# Biaxial strain in the (100) plane as a control on the in-plane stress of GeSnPb3C3 (Pm)

We sought the biaxial strain in the (100) plane at which the in-plane stress of GeSnPb3C3 (Pm) reached −1.435 GPa to within 0.300 GPa, using MACE-MPA-0 calculations in MACE. Only the settings -2, -1, +1 and +2 % were accessible to the calculations.

A first run at +2 % gave 2.567 GPa.

The value was too high. Since more stretching needs more tensile stress, the next run used −1 %, which gave −1.463 GPa.

This met the target of −1.435 GPa within the tolerance after two runs in total.

Interpolating between runs, exactly −1.435 GPa would have been reached at about −0.98 %.